Picking a crystal with a set band gap from films that contain oxygen

Which of these 13 films that contain oxygen has a band gap of 4.028 eV, give or take 0.100 eV? One candidate at a time, HSE06 calculations in VASP answer that.

The table below lists the mean nearest-neighbour distance of each candidate, as known from earlier calculations.

| candidate | crystal structure | film | mean nearest-neighbour distance (Å) |
|---|---|---|---|
| Ta2ZnO6(001) | P4_2/mnm | 4.6 Å | 1.86 |
| SrGeTeO6(11-20) | P312 | 10.2 Å | 1.92 |
| SnO2(101) | rutile | 10.7 Å | 2.02 |
| ZrGeO4(101) | I4_1/a | 13.3 Å | 1.82 |
| TaNO(110) | P2_1/c | 7.0 Å | 1.96 |
| LiInSi2O6(001) | C2/c | 7.6 Å | 1.68 |
| KTlO(010) | C2/m | 7.2 Å | 2.39 |
| SiGeN2O(010) | Cc | 11.3 Å | 1.68 |
| La2O3(10-11) | P-3m1 | 8.9 Å | 2.28 |
| NbAlO4(010) | P2_12_12 | 9.9 Å | 1.85 |
| In2O3(0001) | R-3c | 9.7 Å | 2.07 |
| CaAl2O4(010) | P2_1/m | 9.4 Å | 1.93 |
| GaSiO3(11-20) | P-31m | 9.4 Å | 1.76 |

Earlier results for films that contain oxygen show that those with a larger mean nearest-neighbour distance mostly have a smaller band gap, which helps guide the choice.

First up is TaNO(110), which gives 2.921 eV. The value falls short, so the choice falls on GaSiO3(11-20), which has a smaller mean nearest-neighbour distance of 1.76 Å. It gives 4.766 eV. Based on a straight line through the previous two results, a mean nearest-neighbour distance of about 1.84 Å should do it. That makes NbAlO4(010) (1.85 Å) the best choice left, and it gives 3.971 eV. This crystal matches 4.028 eV within tolerance, which ends the search.